## Selecting from films with (11-20) faces by their electron affinities

This section searches 11 films with (11-20) faces for a crystal with an electron affinity of 4.32 eV, to within 0.03 eV. Each candidate in turn is calculated in the unnamed plane-wave code with PBEsol.

Each candidate has a band gap known from earlier calculations. These values appear in the following table.

```json
[
  {"candidate": "In2SbAs(11-20)", "crystal structure": "R3m", "film": "11.1 Å", "band gap (eV)": 0.4},
  {"candidate": "MgCdSeS(11-20)", "crystal structure": "P3m1", "film": "12.5 Å", "band gap (eV)": 2.1},
  {"candidate": "In2AsP(11-20)", "crystal structure": "R3m", "film": "10.6 Å", "band gap (eV)": 0.9},
  {"candidate": "Zn2Hg3Te4Se(11-20)", "crystal structure": "R3m", "film": "4.4 Å", "band gap (eV)": 1.7},
  {"candidate": "ScInCu2O4(11-20)", "crystal structure": "P-3m1", "film": "6.5 Å", "band gap (eV)": 0.6},
  {"candidate": "AlInCO(11-20)", "crystal structure": "P3m1", "film": "8.7 Å", "band gap (eV)": 0.1},
  {"candidate": "GeSnTe2(11-20)", "crystal structure": "R3m", "film": "4.3 Å", "band gap (eV)": 0.5},
  {"candidate": "Si3Ge(11-20)", "crystal structure": "R3m", "film": "7.8 Å, H-capped", "band gap (eV)": 1.1},
  {"candidate": "Ga2AsN(11-20)", "crystal structure": "P3m1", "film": "5.4 Å", "band gap (eV)": 0.8},
  {"candidate": "CdCN2(11-20)", "crystal structure": "R-3m", "film": "15.9 Å", "band gap (eV)": 2.2},
  {"candidate": "CdHg4Te4Se(11-20)", "crystal structure": "R3m", "film": "9.1 Å", "band gap (eV)": 0.7}
]
```

Among films with (11-20) faces, a larger band gap has mostly gone together with a smaller electron affinity in earlier results, and the search makes use of this.

The first candidate is MgCdSeS(11-20), whose electron affinity comes out at 4.12 eV.

Below the target as it is, this result calls for a crystal with a smaller band gap. The choice falls on Zn2Hg3Te4Se(11-20), with 1.7 eV, which gives 3.58 eV.

Against expectation, the calculation for Zn2Hg3Te4Se(11-20) leads away from the target. Since the band gap does not account for everything, more candidates have to be tried. With the last value too low, CdHg4Te4Se(11-20) is taken next, as its band gap (0.7 eV) is smaller. The calculation yields 4.31 eV.

The crystal sought is therefore this one, found within the tolerance of the target after three runs.